For AlB2PN2 (Imm2), at which biaxial strain in the (001) plane does the volume per atom come to 12.3 Å³ within 0.1 Å³? This is settled by PBEsol calculations in the unnamed plane-wave code. The set-up allows -3.6, -2.4, -1.2 and 0 % only, so any answer has to come from one of these.

A first calculation at 0 % comes out at 13.1 Å³. -2.4 % was chosen next because stretching a crystal usually gives it more volume and the last value was too high. It comes out at 12.6 Å³. On a straight line through the last two results, the target would lie at about -3.8 %. The nearest setting to hand is -3.6 %. It gives 12.3 Å³. Inside the tolerance, so no further runs are needed. Three runs in all.